## Finding the thickness of a film with (110) faces at which InP (zinc blende) reaches a given minimum direct gap

The minimum direct gap of InP (zinc blende) depends on the thickness of a film with (110) faces. We seek the setting that gives 2.4 eV, within 0.1 eV, using calculations with HSE06@PBE in GPAW 26.7.0. All structures entered the calculations in the form obtained from an earlier relaxation with PBE. Runs may be carried out at 4.2, 8.4, 12.6 and 16.8 Å, and at no other settings.

Starting at 16.8 Å, we obtain 1.4 eV. The first run was placed at one end of the range of settings, and its result came out too low. Only settings on one side are left to try, so the search moves to 12.6 Å, which gives 1.6 eV.

The last step went in the right direction but not far enough, so we go further, to 4.2 Å. This gives 2.5 eV. This value is close enough to 2.4 eV, and the search is complete after three runs.